**Search among crystals of three elements for a given entropy at 298 K**

The aim is to find which of 16 crystals of three elements has an entropy at 298 K of 44 J/(K·mol of atoms), within 1 J/(K·mol of atoms). The entropy at 298 K is calculated with PBEsol in Quantum ESPRESSO, one candidate at a time.

From earlier calculations, the candidates have the following mean nearest-neighbour distances.

| candidate | structure | mean nearest-neighbour distance (Å) |
|---|---|---|
| CuRh2Sn | Heusler | 2.653 |
| LiNbO3 | R-3 | 1.937 |
| Sc2SbP | P4/mmm | 2.774 |
| AlPO4 | I-4 | 1.571 |
| ZrSO | P2_13 | 2.241 |
| YSc3S4 | Pm-3m | 2.620 |
| NaInSe2 | R-3m | 2.821 |
| RbMgF3 | cubic perovskite | 2.198 |
| Mg3ZnTe4 | P-43m | 2.701 |
| ScPtSb | half-Heusler | 2.731 |
| CaSb2O6 | P-31m | 2.051 |
| Sc3InN4 | Pm-3m | 2.258 |
| Sr2TeSe | P4/mmm | 3.208 |
| TiV2B6 | R-3m | 1.918 |
| MgZnSe2 | P-4m2 | 2.480 |
| Zr3HfN4 | Pm-3m | 2.269 |

Among crystals of three elements, a larger mean nearest-neighbour distance has mostly gone with a higher entropy at 298 K in earlier results. The search uses this as a guide.

1. The entropy at 298 K of TiV2B6, the first candidate, comes out as 10 J/(K·mol of atoms).
2. The result is too low. Next is Sr2TeSe, whose mean nearest-neighbour distance is larger (3.208 Å), giving 44 J/(K·mol of atoms).

The result is within tolerance, and the search ends with this crystal after two runs.